Matching a wanted electron affinity across films that contain mercury

Target: an electron affinity of 3.815 eV within 0.040 eV, among 8 films that contain mercury. Each candidate is calculated in turn with AM05 in SIESTA 5.4.2. The band gap of the candidates, from earlier calculations:

```json
[
  {"candidate": "MgCd2HgSe4(010)", "crystal structure": "Cm", "film": "4.3 Å", "band gap (eV)": 2.17},
  {"candidate": "Cd3Hg3Te2S4(11-20)", "crystal structure": "–", "film": "7 Å, S at the surface", "band gap (eV)": 0.75},
  {"candidate": "Cd3Hg3Te2Se4(11-20)", "crystal structure": "–", "film": "7 Å, Se at the surface", "band gap (eV)": 0.97},
  {"candidate": "ZnHgS2(11-20)", "crystal structure": "R3m", "film": "4.0 Å", "band gap (eV)": 2.32},
  {"candidate": "HgCdTe2(11-20)", "crystal structure": "–", "film": "7 Å, Te at the surface", "band gap (eV)": 1.30},
  {"candidate": "CdHgTeSe(11-20)", "crystal structure": "R3m", "film": "8.9 Å", "band gap (eV)": 1.07},
  {"candidate": "TiHgN2(11-20)", "crystal structure": "P3m1", "film": "6.9 Å", "band gap (eV)": 1.64},
  {"candidate": "Hg2TeS(11-20)", "crystal structure": "R3m", "film": "6.6 Å", "band gap (eV)": 1.19}
]
```

For films that contain mercury, earlier results link a larger band gap mostly to a smaller electron affinity. The choice of candidates follows this.

For Cd3Hg3Te2S4(11-20), the first candidate, electron affinity is 4.764 eV. The value is above the target, so the next candidate has a larger band gap. This is HgCdTe2(11-20) (1.30 eV), which gives 3.788 eV. This crystal is the one looked for, and the search ends here.